This section looks for the strain along [0001] under uniaxial stress at which the mean nearest-neighbour distance of B2PN (P3m1) comes to 1.7037 Å (to within 0.0010 Å). The calculations use PBEsol in the unnamed plane-wave code. Calculations can be run only at the following settings: 0, +1, +2 and +3 %.

Starting at +3 %, we obtain 1.7065 Å. The current value is too high. It is known that stretching a crystal usually moves its atoms apart, so the appropriate next step is +1 %, for which the value is 1.6947 Å. As the target lies between the results for +1 % and +3 %, a run at +2 %, between them, comes next. It gives 1.7006 Å. The search ends without a setting that fits. Between +2 % and +3 %, which sit next to each other among the available settings, the results bracket 1.7037 Å but both miss the tolerance. The nearer one is +3 %, giving 1.7065 Å, and a straight-line estimate places the target at about +2.5 %.